Among 12 crystals that contain sulfur, the aim is a band gap of 2.063 eV within 0.080 eV. Candidates are calculated one after another with PBEsol in Elk 10.4.9.

For each candidate, the table gives the known mean atomic mass.

```
candidate    structure  mean atomic mass (u)
ZnHg3TeSe2S       Amm2                 123.1
Ti2SeS           P-6m2                  51.7
MgCd2S3           P3m1                  57.6
Cd3TeSeS          P3m1                  96.0
Ca4S3O           Pm-3m                  34.1
Cd3SeS2           P3m1                  80.1
GaInSeS             Pm                  73.9
Na2S          P6_3/mmc                  26.0
Be2SeS           P-4m2                  32.3
ZrS2          fluorite                  51.8
Ni2SeS           P-6m2                  57.1
Al2In2SeS3          Pm                  57.3
```

For crystals that contain sulfur, earlier results point to a trend: a higher mean atomic mass mostly comes with a smaller band gap. The choice of candidates follows it.

1. A first calculation, for ZnHg3TeSe2S, yields a band gap of 0.000 eV.
2. Too low. Moving to a lower mean atomic mass, the next choice is MgCd2S3 (57.6 u), which yields 1.488 eV.
3. A straight line through the last two results puts the target at a mean atomic mass of about 32.3 u. Of the candidates left, Be2SeS comes nearest (32.3 u), and it gives 2.306 eV.
4. The last two results, joined by a straight line, point to a mean atomic mass of about 39.8 u. Taking Ca4S3O (34.1 u), the closest remaining, gives 2.113 eV.

The target is met by Ca4S3O, at 2.113 eV.